This section identifies which of 14 crystals with the rock-salt structure has a maximum zone-centre phonon frequency without LO shift of 403 cm⁻¹, within 10 cm⁻¹. We calculated candidates one by one with PET-MAD-S 1.6 in UPET. For each candidate, the volume per atom is known from earlier calculations, as shown in the following table.

```
candidate,volume per atom (Å³)
HgS,21.2
LaSb,35.1
SiC,8.2
PbS,26.8
HfN,11.6
TiSi,16.2
KCl,31.1
InTe,30.3
InSb,28.1
KF,18.8
ScSb,25.6
InN,12.6
NbC,11.4
GaP,16.7
```

The choice of candidates followed a trend from earlier results for crystals with the rock-salt structure. In these, the maximum zone-centre phonon frequency without LO shift mostly falls as the volume per atom rises.

1. For GaP, the first candidate, the maximum zone-centre phonon frequency without LO shift is 132 cm⁻¹.
2. To raise the result, we chose NbC, whose volume per atom is smaller (11.4 Å³). This gives 409 cm⁻¹.

This crystal meets the target of 403 cm⁻¹, and the search ends.